**Finding the share of Cd replaced by Hg that gives LaCd (CsCl type) the wanted volume per atom**

The question here is at which share of Cd replaced by Hg the volume per atom of LaCd (CsCl type) reaches 28.9 Å³, within 0.1 Å³. We answer it with PBEsol calculations in Quantum ESPRESSO. Runs can only be done at the following settings: 0, 33.3, 66.7 and 100 %.

At 66.7 %, the first calculation gives 28.4 Å³. That falls short of the target. To see which way to go we need a second run, at 100 %, and it gives 28.3 Å³. Wrong direction. We go to the other side instead, at 0 %, and get 28.9 Å³. This falls inside the tolerance, so the search is finished.